For CoNi2RuSi8 (P2/m), we vary the pressure and calculate the volume per atom with PBE in VASP until it meets 13.454 Å³, within 0.030 Å³. The available runs cover 0, 2.5, 5 and 7.5 GPa and no other settings.

At 7.5 GPa, the first calculation yields 13.067 Å³.

Because pressure lowers the volume per atom, a result that is too low points to 2.5 GPa as the next setting. That run gives 13.446 Å³. The result matches the target of 13.454 Å³ within the tolerance, and the search stops after two runs.